The goal is to find, among 11 crystals of space group Aem2, a crystal whose band gap is 1.0 eV to within 0.1 eV. The band gap was computed with HSE06 in VASP 6.6.1, candidate by candidate. Here is the volume per atom for each candidate, taken from earlier calculations:

| candidate | volume per atom (Å³) |
|---|---|
| CdCu2GeS4 | 20.2 |
| MgGa2SiAs4 | 23.1 |
| ZnBeGeSnP4 | 20.0 |
| CdCu2SiTe4 | 28.4 |
| Mg2AlAgS4 | 22.1 |
| Zn2GaAgS4 | 20.8 |
| Zn2AlCuTe4 | 28.4 |
| Cu2HgSnTe4 | 30.3 |
| ZnCu2GeS4 | 18.9 |
| MgAg2SnTe4 | 33.8 |
| MgIn2SnAs4 | 28.0 |

Earlier results for crystals of space group Aem2 show that a larger volume per atom mostly goes with a smaller band gap, so that's a useful guide for picking the next candidate. The first candidate is ZnCu2GeS4, and its band gap comes out at 1.8 eV. That's too high, so next is a crystal with a larger volume per atom: MgGa2SiAs4, at 23.1 Å³. It gives 1.1 eV. It's within the tolerance, so this is the one. Total: two runs.